**Selecting from crystals of space group P312 by transverse speed of sound**

Which of 12 crystals of space group P312 has a transverse speed of sound of 2.81 km/s, within 0.03 km/s? We calculate the transverse speed of sound for one candidate at a time, with MACE-MPA-0 in MACE. Each candidate comes with a known mean atomic mass, listed below.

| candidate | mean atomic mass (u) |
|---|---|
| BaNbSbO6 | 49.8 |
| Hf6CO | 137.4 |
| TaPbAsO6 | 62.1 |
| PbSbPO6 | 50.7 |
| BaNbAsO6 | 44.6 |
| CaZrMoO6 | 35.9 |
| SrBiSbO6 | 57.2 |
| CaNbAsO6 | 33.8 |
| PbSbAsO6 | 55.5 |
| Al7Rh3WMo | 64.8 |
| CaHfMoO6 | 45.6 |
| CaMoSnO6 | 39.0 |

We draw on earlier results for crystals of space group P312. In these, a higher mean atomic mass mostly means a lower transverse speed of sound. That steers the choice. First we calculate BaNbSbO6. We get 2.67 km/s. The value falls short. We choose CaZrMoO6, whose mean atomic mass of 35.9 u is lower. The calculation yields 3.02 km/s. The last two results give a linear estimate: a mean atomic mass of about 44.2 u. We take BaNbAsO6, at 44.6 u, as the nearest remaining candidate. It gives 2.82 km/s. That matches the target of 2.81 km/s, and we stop here after three runs.